Among 14 crystals of four elements, a crystal with a formation energy of −1.03 eV/atom (tolerance 0.10 eV/atom) was sought. Each candidate was calculated in turn with HSE06 in VASP 6.6.1.

Values of mean nearest-neighbour distance for all candidates, taken from previous calculations, were as follows.

| candidate | structure | mean nearest-neighbour distance (Å) |
|---|---|---|
| Ba2TiNbO6 | Fm-3m | 2.1795 |
| In4GeSb2Te | I-42m | 2.7206 |
| MgTaVO6 | Cm | 1.8052 |
| MgAg2SnSe4 | I-42m | 2.5842 |
| Zn2AlPN4 | I-4 | 1.7764 |
| Ca2HfTiO6 | P4/mmm | 2.1024 |
| LaLuAl2O6 | P4/mmm | 1.9996 |
| AlGaAg2Se4 | I-4 | 2.4697 |
| YSc2InN4 | P2/m | 2.2847 |
| Na2AlBSe4 | I-4 | 2.3219 |
| Be2SiGeAs4 | I-4 | 2.2844 |
| ScCdPS | R3m | 2.5045 |
| AlGaTeS2 | Cc | 2.3399 |
| GaInAg2O4 | P2/c | 2.0534 |

Previous results for crystals of four elements had shown that a larger mean nearest-neighbour distance was mostly accompanied by a higher formation energy, and the next pick was based on this.

A first calculation for Ba2TiNbO6 returned −3.13 eV/atom.

With the result too low, the search moved to a larger mean nearest-neighbour distance: MgAg2SnSe4 (2.5842 Å), which gave −0.61 eV/atom.

Drawing a straight line through the last two points gave a mean nearest-neighbour distance of about 2.5168 Å. ScCdPS, with 2.5045 Å, was nearest among those left and yielded −0.99 eV/atom.

This crystal fulfilled the target, −1.03 eV/atom, and the search ended after three runs.